## Screening crystals that contain gallium by band gap

Problem: which of 10 crystals that contain gallium has a band gap of 0.429 eV, within 0.090 eV? The band gap is calculated with PBE+D3 in SIESTA, one candidate at a time. Earlier calculations give the mean nearest-neighbour distance for each candidate, as listed below.

```json
[
  {"candidate": "Al2Ga2SiO8", "structure": "C2/m", "mean nearest-neighbour distance (Å)": 1.8334},
  {"candidate": "Ga2In3AsP4", "structure": "R3m", "mean nearest-neighbour distance (Å)": 2.4723},
  {"candidate": "Ga5SbAs4", "structure": "Cm", "mean nearest-neighbour distance (Å)": 2.5050},
  {"candidate": "Ga3SbP2", "structure": "I-4m2", "mean nearest-neighbour distance (Å)": 2.4541},
  {"candidate": "ZnGa2Te4", "structure": "Ama2", "mean nearest-neighbour distance (Å)": 2.6445},
  {"candidate": "Zn2GaAgO4", "structure": "P2/m", "mean nearest-neighbour distance (Å)": 2.0279},
  {"candidate": "GaInSe2", "structure": "P-6m2", "mean nearest-neighbour distance (Å)": 2.5801},
  {"candidate": "GaSb", "structure": "wurtzite", "mean nearest-neighbour distance (Å)": 2.6809},
  {"candidate": "GaBiO3", "structure": "R-3c", "mean nearest-neighbour distance (Å)": 2.0818},
  {"candidate": "Ga4Se3S", "structure": "P3m1", "mean nearest-neighbour distance (Å)": 2.4594}
]
```

Earlier results for crystals that contain gallium show that those with a larger mean nearest-neighbour distance mostly have a smaller band gap. This guides the choice of the next candidate.

Ga4Se3S is calculated first and gives 0.810 eV. The value is above the target. The next candidate, GaInSe2, has a larger mean nearest-neighbour distance of 2.5801 Å and yields 0.297 eV. Linear estimate: mean nearest-neighbour distance about 2.5490 Å. Nearest remaining candidate: Ga5SbAs4, 2.5050 Å. Result: 0.000 eV. The result for Ga5SbAs4 moved away from the target, against the rule of thumb. The mean nearest-neighbour distance is therefore not all that counts. The search continues. Since the value is below the target, we move to a smaller mean nearest-neighbour distance and take Ga2In3AsP4, whose mean nearest-neighbour distance is 2.4723 Å. The result is 0.410 eV. This crystal meets the target 0.429 eV within the tolerance, so it is the one sought. The search ends after four runs.